This page follows a search among 17 films with (110) faces for an ionisation energy of 6.92 eV, within 0.20 eV. Each candidate gets its own HSE06 calculation in VASP 6.6.1. Earlier calculations give the band gap for every candidate, as the following table shows.

| candidate | crystal structure | film | band gap (eV) |
|---|---|---|---|
| LaNbO4(110) | C2/c | 14.6 Å | 5.3 |
| TlCl(110) | rock salt | 11.2 Å | 3.0 |
| SiN2(110) | Pa-3 | 6.3 Å | 1.8 |
| La2SeNF(110) | C2/m | 15.1 Å | 3.1 |
| Mg2V2O7(110) | C2/m | 15.1 Å | 4.4 |
| Sr2MgSb2(110) | Cmc2_1 | 9.2 Å | 1.2 |
| YTaO4(110) | C2/c | 4.7 Å | 5.8 |
| AlWO4(110) | C2/m | 9.7 Å | 2.3 |
| ZnBeTe2(110) | I-42d | 8.3 Å | 2.8 |
| HC2N3(110) | Cmc2_1 | 11.6 Å | 4.5 |
| Ba4P2O(110) | Cmce | 16.2 Å | 1.5 |
| MgHgTe2(110) | I-42d | 13.7 Å | 2.0 |
| ZrO2(110) | P2_1/c | 10.9 Å | 5.3 |
| ScTaO4(110) | P2/c | 11.0 Å | 4.9 |
| HgZnTe2(110) | I-42d | 13.4 Å | 1.6 |
| Ba3ZnN2O(110) | P4/mmm | 14.4 Å | 1.3 |
| CdZnS2(110) | I-42d | 6.0 Å | 3.1 |

The choice of candidates follows earlier results for films with (110) faces, in which those with a larger band gap mostly show a higher ionisation energy.

1. First comes Ba4P2O(110), with a result of 2.81 eV.
2. We need a higher result, so we take ZrO2(110), with a larger band gap of 5.3 eV. The calculation gives 6.86 eV.

This crystal meets the target of 6.92 eV, so the search ends after two runs.